At what pressure does the maximum zone-centre phonon frequency without LO shift of AlGaSbAs (P3m1) equal 334.61 cm⁻¹ to within 0.60 cm⁻¹? This is determined by PBEsol calculations in VASP 6.6.1. Only the settings 0, 0.5, 1 and 1.5 GPa can be computed.

Run 1: at 0 GPa, result 323.45 cm⁻¹. With 0.5 GPa, the next run gives 327.23 cm⁻¹. This setting was chosen because the first run, made at the outermost available setting, gave a value below the target, which leaves settings on one side only. The linear estimate based on the last two runs is 1.48 GPa. At 1.5 GPa, the nearest setting available, the result is 334.55 cm⁻¹. The result lies within the tolerance, so the search ends here.